Goal: find, among 11 crystals that contain lead, a crystal whose minimum direct gap is within 0.20 eV of 4.58 eV. The minimum direct gap of each candidate is calculated separately with HSE06 in the unnamed code. The geometries come from a prior relaxation with PBE. Known values of mean atomic mass for all candidates:

<table>
<tr><th>candidate</th><th>mean atomic mass (u)</th></tr>
<tr><td>Sn4PbTe2S3 (R3m)</td><td>103.3</td></tr>
<tr><td>SnPb4S5 (I4/mmm)</td><td>110.8</td></tr>
<tr><td>CaZr2PbO6 (P4/mmm)</td><td>52.6</td></tr>
<tr><td>Sn2Pb2N3F3 (Pmmm)</td><td>75.1</td></tr>
<tr><td>CdPbTeS (R3m)</td><td>119.8</td></tr>
<tr><td>CdPbS2 (I4/mcm)</td><td>95.9</td></tr>
<tr><td>ZrAg2PbTe4 (Cmm2)</td><td>128.1</td></tr>
<tr><td>Pb2SO5 (C2/m)</td><td>65.8</td></tr>
<tr><td>PbSbClO2 (Cmcm)</td><td>79.3</td></tr>
<tr><td>TiSnPb2O6 (I4mm)</td><td>67.7</td></tr>
<tr><td>SrHf2PbO6 (Pmm2)</td><td>74.8</td></tr>
</table>

Within crystals that contain lead, earlier results link a higher mean atomic mass to a smaller minimum direct gap in most cases. Candidates are chosen with this in mind.

The first candidate is SnPb4S5, with a minimum direct gap of 0.49 eV. Too low. Next is Pb2SO5, whose mean atomic mass is lower at 65.8 u. Result: 4.48 eV. This crystal fits the requirement within the tolerance, which completes the search after two runs.